Tuning the strain normal to the plane of MgCdPI (P3m1) by biaxial strain in the (0001) plane

Calculations (LDA, VASP 6.6.1) are used to find at which biaxial strain in the (0001) plane the strain normal to the plane of MgCdPI (P3m1) equals 0.294 %, to within 0.060 %. Only the settings -1, -0.5, +0.5 and +1 % are available for calculation.

Run 1, at +0.5 %: -0.311 %.

Because a crystal that is stretched in a plane usually gets thinner across it, and the value obtained so far is too low, the search was moved to -1 %. This run gave 0.596 %.

The last two runs, joined by a straight line, put the target near -0.50 %. At -0.5 %, the nearest available setting, 0.294 % is obtained.

This meets the target of 0.294 % within the tolerance. No further runs were made.